## Mean nearest-neighbour distance of W3Mo (Fm-3m) as a function of biaxial strain in the (001) plane

W3Mo (Fm-3m): the biaxial strain in the (001) plane that gives a mean nearest-neighbour distance of 2.7505 Å within 0.0020 Å is sought. Each run uses PBEsol in VASP. The available settings are -2, -1, 0, +1 and +2 %, and no others can be run.

The starting run, at 0 %, yields 2.7275 Å.

As stretching a crystal usually moves its atoms apart, a value that is too low calls for a step toward +2 %. That run gives 2.7508 Å. This result is close enough to 2.7505 Å, and the search ends.